Task: among 9 crystals of two elements, find one with a minimum direct gap of 4.31 eV (tolerance 0.20 eV). Method: r2SCAN+D3(BJ), in GPAW 26.7.0, one candidate per run. The crystal structures were relaxed beforehand with HSE06.

Each candidate, with its mean atomic mass, which is already known:

<table>
<tr><th>candidate</th><th>mean atomic mass (u)</th></tr>
<tr><td>SiO2 (rutile)</td><td>20.0</td></tr>
<tr><td>SiO2 (I4_1/amd)</td><td>20.0</td></tr>
<tr><td>ZnS (P4_2/mnm)</td><td>48.7</td></tr>
<tr><td>BeS (P4_2/mnm)</td><td>20.5</td></tr>
<tr><td>SiO2 (C2/m)</td><td>20.0</td></tr>
<tr><td>InP (wurtzite)</td><td>72.9</td></tr>
<tr><td>SiO2 (fluorite)</td><td>20.0</td></tr>
<tr><td>MgS (P4_2/mnm)</td><td>28.2</td></tr>
<tr><td>CdS (P4_2/mnm)</td><td>72.2</td></tr>
</table>

In earlier results for crystals of two elements, the minimum direct gap is mostly smaller where the mean atomic mass is higher. This is used to select among the candidates.

For CdS, the first candidate, the minimum direct gap is 1.66 eV. Since the last result is too low, the next candidate has a lower mean atomic mass: ZnS, at 48.7 u, giving 2.77 eV. Too low, so a crystal with a lower mean atomic mass is next: MgS, with mean atomic mass 28.2 u. It gives 4.08 eV. A straight line through the last two results puts the target at a mean atomic mass of about 24.6 u. Nearest among those left: BeS (20.5 u), which gives 4.36 eV. This crystal is the one sought, and the search ends.